This workflow looks for the shear strain between [0001] and [11-20] that brings the product of resistivity and mean free path of Li3Ga2 (R-3m) to 15.152 ×10⁻¹⁶ Ω m², allowing a deviation of 0.007 ×10⁻¹⁶ Ω m², and answers the question with PBEsol calculations in VASP. The available settings are 0, +1.8, +3.6 and +5.4 %, and runs at any other setting are not possible.

The initial run is made at 0 % and returns 15.306 ×10⁻¹⁶ Ω m². With the starting setting at the edge of what is available and its result above the target, the search can only proceed in one direction. It moves to +1.8 %, where the calculation returns 15.218 ×10⁻¹⁶ Ω m². Following a straight line through the previous two runs, the target should lie near +3.2 %. The nearest setting that can be used is +3.6 %, and it yields 15.217 ×10⁻¹⁶ Ω m². Continuing in the same direction, which proved correct but insufficient, the run at +5.4 % yields 15.156 ×10⁻¹⁶ Ω m². The run at +5.4 % gives 15.156 ×10⁻¹⁶ Ω m², which meets the target of 15.152 ×10⁻¹⁶ Ω m². In total, four runs were needed.